## Determination of the shear strain between [11-20] and [1-100] at which KNbO3 (R3m) attains a target minimum direct gap

Target: a minimum direct gap of 3.58 eV (tolerance 0.02 eV) for KNbO3 (R3m), adjusted through the shear strain between [11-20] and [1-100]. Method: r2SCAN, the unnamed code. Calculations are available only at 0, +1.5, +3 and +4.5 %.

The initial calculation at 0 % yields 3.66 eV. A value that is too high at the very end of the range leaves only the settings on one side to be tried, and the search accordingly moved to +3 %, where the result was 3.53 eV. A straight line through the last two runs reaches the target at about +1.8 %. The nearest available setting is +1.5 %, which gives 3.62 eV. The search ends without a setting within the tolerance. The target of 3.58 eV falls between the results at +1.5 % and +3 %, which are neighbours. Of these, +1.5 % comes closest with 3.62 eV. A linear estimate puts the target at about +2.2 %.